### Lattice parameter a of RuMoN2 (R-3m) as a function of pressure

The aim is to find the pressure at which RuMoN2 (R-3m) has a lattice parameter a of 3.198 Å, within 0.001 Å. Method: PET-OMat-S in UPET. Calculations can be done at 0, 2, 4, 6 and 8 GPa and at no other setting.

First run: 2 GPa, result 3.212 Å. The value so far is too high. Since pressure usually shortens the lattice parameters, the next setting is 6 GPa. It gives 3.201 Å. By a straight line through the last two points, the target lies at about 7.1 GPa. 8 GPa is the nearest setting and gives 3.196 Å. No available setting reaches 3.198 Å within the tolerance. The results for 6 GPa and 8 GPa, which are neighbours, enclose it. Of these, 8 GPa is closer, giving 3.196 Å. Drawing a straight line between them, the target is met near 7.2 GPa.